The task is to find which of 12 crystals of space group R-3m has a Young's modulus of 59 GPa, within 6 GPa. The Young's modulus is calculated for one candidate at a time with SevenNet-0 in SevenNet 0.13.0. Values of volume per atom for each candidate, from earlier calculations, are listed below.

| candidate | volume per atom (Å³) |
|---|---|
| GaIn3H12 | 15.2 |
| ScHgF4 | 14.7 |
| Al4Ni2RhRu | 12.9 |
| MoB3 | 9.2 |
| Ni4N | 9.9 |
| FeNi2Pt | 12.4 |
| NaInF4 | 13.4 |
| Ba2Pt3O8 | 16.0 |
| CoW | 13.4 |
| CuPtO2 | 11.0 |
| Na2V3Cl8 | 24.1 |
| Ni4RuSi10 | 13.7 |

Earlier results show that Young's moduli of crystals of space group R-3m mostly fall as their volumes per atom rise. The choice of candidates follows this.

1. The search starts with CoW, which gives 159 GPa.
2. The result exceeds the target. The next candidate has a larger volume per atom: Ba2Pt3O8 (16.0 Å³), which gives 56 GPa.

This crystal is the one sought, and the search ends.